Here is how I searched the 13 films that contain gallium for one with an ionisation energy of 5.18 eV, to within 0.06 eV. Each ionisation energy was calculated separately with PBE in the unnamed plane-wave code.

The following table gives the mean nearest-neighbour distance of all the candidates, as found in earlier calculations.

```
candidate,crystal structure,film,mean nearest-neighbour distance (Å)
GaInSb2(11-20),P3m1,4.5 Å,2.688
AlGaTeO6(100),P-42_1m,6.9 Å,1.887
Ga5InAs3P3(10-10),P31m,12.0 Å,2.407
GaIn3As4(11-20),R3m,10.8 Å,2.591
GaAlN2(11-20),P3m1,9.5 Å,1.876
Ga5In10As11P4(11-20),–,"11 Å, P at the surface",2.533
Ga3InSb4(11-20),R3m,4.5 Å,2.671
Al2Ga2Sb3As(11-20),R3m,6.5 Å,2.606
AlGa4InN6(010),Cm,4.9 Å,1.893
GaInAs2(11-20),R3m,10.6 Å,2.523
Ga2S3(11-20),R-3c,9.3 Å,2.310
AlGaBAs3(11-20),P3m1,3.8 Å,2.211
Al2Ga3Sb5(11-20),R3m,6.6 Å,2.685
```

For films that contain gallium, earlier results show the mean nearest-neighbour distance and ionisation energy mostly move in opposite directions: where the mean nearest-neighbour distance is larger, the ionisation energy is mostly lower. That guided the choice. I started with GaIn3As4(11-20), whose ionisation energy came out at 4.87 eV. This was too low, which called for a smaller mean nearest-neighbour distance. I chose GaInAs2(11-20) at 2.523 Å, and the result was 4.89 eV. The value fell short, so I went on to Ga5InAs3P3(10-10), whose mean nearest-neighbour distance of 2.407 Å is smaller. It came out at 5.15 eV. This is therefore the crystal the search was meant to find, reached after three runs.